Calculations with r2SCAN+D4 in VASP are made for one candidate after another, to find which of 10 crystals that contain antimony has a density of states near the Fermi level of 0.63 states/eV per atom within 0.02 states/eV per atom. Before these calculations, the structures were relaxed with PBE+D3(BJ), which is not the method used here. Known values of the mean atomic mass for the candidates are as follows.

```
candidate,mean atomic mass (u)
B3SbN4 (Pmm2),26
BiSbTe4 (P-6m2),140
GaSbTe2Se (R3m),105
AuSbSeS (R3m),107
LaSbTe4 (P-6m2),129
AlBSbN (Pmm2),43
Zn2SbBr (P3m1),83
GaSbTeSe2 (Pm),95
CuSbI2Cl2 (P3m1),85
In3SbTe6 (R3m),123
```

The choice is guided by earlier results for crystals that contain antimony: in these, a higher mean atomic mass mostly accompanies a higher density of states near the Fermi level.

1. The search begins with GaSbTeSe2. Its density of states near the Fermi level is calculated as 0.29 states/eV per atom.
2. The value lies below the target. The next candidate has a higher mean atomic mass: LaSbTe4, at 129 u, which gives 0.62 states/eV per atom.

This lies within the tolerance of the target, and the crystal is the one looked for. The search ends after two runs.